A minimum direct gap of 2.5 eV, within 0.1 eV, is the target for a search among 11 crystals that contain lead. The calculations use LDA in VASP, one candidate after another. All structures come from an earlier relaxation with PBEsol. The mean atomic mass of each candidate is already known:

```
candidate    structure  mean atomic mass (u)
ZrTiPb2O6         I4mm                  64.9
CaZr2PbO6       P4/mmm                  52.6
Hf2Pb3S7        I4/mmm                 100.2
Pb6TeSe2S3        C2/m                 135.4
Rb2PbO2     P2_12_12_1                  82.0
WPbO5             Amm2                  67.3
PbClF           P4/nmm                  87.2
PbZrO3            Amm2                  69.3
Pb5TeSe2S2        I4mm                 138.6
ZrSn2Pb3O9        Pmm2                  72.9
HfTiPb2O6         Pmm2                  73.7
```

For crystals that contain lead, earlier results link a higher mean atomic mass to a smaller minimum direct gap in most cases. The choice of the next candidate follows this trend.

The calculation for ZrSn2Pb3O9 comes first and yields 2.1 eV. Since the value lies below the target, ZrTiPb2O6 is chosen next for its lower mean atomic mass of 64.9 u. It yields 2.5 eV. The result lies within the tolerance, so this crystal is the one sought. The search took two runs.